The task is to find which of 11 crystals of three elements has a band gap of 3.0 eV, within 0.2 eV. The band gap is calculated for one candidate at a time with G0W0@r2SCAN in VASP 6.6.1. The geometries were not relaxed in these calculations but taken from an earlier relaxation with r2SCAN.

The following table gives the known mean atomic mass of each candidate.

```
candidate              mean atomic mass (u)
Mn3TeO6 (R-3)                         38.84
Ag3AsSe4 (Pmn2_1)                     89.30
SrZrO3 (I4/mcm)                       45.37
SbNO (Cc)                             50.59
PNO (Cc)                              20.33
Hf3SnO8 (I-42m)                       65.18
ZnCd3S4 (I-42m)                       66.36
AsNO (Cc)                             34.98
ZnCd5Te6 (P3m1)                      116.09
NbInPt (half-Heusler)                134.27
HgPb3S4 (P-43m)                      118.80
```

The choice is guided by a trend seen in earlier results for crystals of three elements: where the mean atomic mass is higher, the band gap is mostly smaller.

1. Starting with HgPb3S4, the result was 0.7 eV.
2. The value lies below the target. The next calculation was for ZnCd3S4, which has a lower mean atomic mass (66.36 u), and the result was 2.5 eV.
3. The straight line through the two latest results met the target at a mean atomic mass of about 51.79 u, and SbNO, at 50.59 u, was the nearest candidate left. It gave 3.0 eV.

This identifies the crystal in question, and no further candidates were examined.